**Screening crystals of space group I-42m for a given volume per atom**

Which of 11 crystals of space group I-42m has a volume per atom of 37.61 Å³, within 0.80 Å³? The volume per atom is calculated for one candidate at a time, with MACE-MPA-0 in MACE 0.3.16. The mean atomic mass of each candidate is already known. It is listed below.

| candidate | mean atomic mass (u) |
|---|---|
| In2CdGeBi4 | 156 |
| CaCu2SnSe4 | 75 |
| CrGa4Fe2WGe4 | 76 |
| ZrHf2SnO8 | 58 |
| SrCaPb2S6 | 73 |
| Al4GeSb2Te | 69 |
| HfTa3Se8 | 113 |
| Zn2GaAgTe4 | 102 |
| Ta3NbGa4O16 | 49 |
| ScTi2AuO6 | 43 |
| CdCu2SiTe4 | 97 |

For crystals of space group I-42m, earlier results link a higher mean atomic mass with a larger volume per atom in most cases. The choice of the next candidate followed this rule.

First, ZrHf2SnO8 is tried. It gives a volume per atom of 11.59 Å³. This falls short of the target. HfTa3Se8 is chosen next, since its mean atomic mass of 113 u is higher. The result is 22.26 Å³. The result is too low. The next crystal, In2CdGeBi4, has a higher mean atomic mass of 156 u. It yields 37.58 Å³. This crystal is therefore the one sought.